We seek the pressure at which La2InAgSb4 (P-4m2) has a density of 8.13 g/cm³, within 0.06 g/cm³. The calculations use PBEsol in SIESTA. Only the following settings can be computed: 0, 1.5, 3 and 6 GPa.

We start at 0 GPa. The result is 7.60 g/cm³. The value so far is too low. We know that pressure raises the density. The next setting is therefore 1.5 GPa. It gives 7.79 g/cm³. A linear estimate puts the target at about 4.2 GPa. The closest setting we can use is 3 GPa. This yields 7.96 g/cm³. The step helped, but not enough. We continue to 6 GPa. This gives 8.27 g/cm³. The target 8.13 g/cm³ lies between the results for 3 GPa and 6 GPa. No setting exists between these two. Neither result is within the tolerance. The best available is 6 GPa, giving 8.27 g/cm³. A line through both results meets the target at roughly 4.6 GPa.